A crystal is sought among 11 crystals that contain iridium whose formation energy lies within 0.070 eV/atom of -0.797 eV/atom. The candidates are calculated in turn with PBE+U, run in VASP. The mean atomic mass of each candidate is known beforehand. The values are:

```
candidate  structure  mean atomic mass (u)
Eu6Ir2N6O        R-3                    93
La2CoIrO6     P2_1/c                    62
GdIr2Si         Pnma                   142
GdIr4B4       P4_2/n                   108
CrIr2O6     P4_2/mnm                    59
Ca2NiIrO6     P2_1/c                    43
Eu3Ir4Pb4      I-43m                   187
EuYIr2As4       Immm                   116
Fe7IrO12        C2/m                    39
Ca2CrIrO6        P-1                    42
Sr3NiIrO6       R-3c                    55
```

Earlier results for crystals that contain iridium show that those with a higher mean atomic mass mostly have a higher formation energy. This guides the choice of candidates.

The first candidate is Sr3NiIrO6. Its formation energy comes out as -2.292 eV/atom. This is too low, so a crystal with a higher mean atomic mass is taken next: GdIr2Si, with 142 u. It gives -0.816 eV/atom. The search ends here after two runs: this crystal meets the target.